Our goal here is a minimum direct gap of 1.1 eV for GaAs (wurtzite), within 0.1 eV. We vary the thickness of a film with (10-10) faces and calculate each setting with PBEsol in VASP. The runs are limited to 3.5, 6.9, 10.4 and 13.9 Å, and nothing in between.

The first run, at 13.9 Å, gives 0.8 eV. Starting at an end of the range, we get a value that is too low. That leaves one direction to search in. 10.4 Å comes next and gives 0.9 eV.

The value moves toward the target without reaching it. We step further to 3.5 Å and get 1.9 eV. The target falls between what we get at 3.5 Å and at 10.4 Å. We try 6.9 Å, in between, and it gives 1.1 eV. This one lands close enough to 1.1 eV, inside the tolerance, and the search ends.